**Finding the pressure at which K2ZrWO6 (P4/mmm) reaches a target lattice parameter a**

The aim is the pressure that brings the lattice parameter a of K2ZrWO6 (P4/mmm) to 3.995 Å, within 0.004 Å. Calculations with r2SCAN in VASP 6.6.1 answer this. Calculations are available only at 0, 3, 6, 9 and 12 GPa.

The calculation at 0 GPa comes first and gives 4.034 Å. The current value is too high, and pressure usually shortens the lattice parameters. Accordingly, 6 GPa is tried next and yields 3.994 Å. This is within tolerance of the target, and the search ends.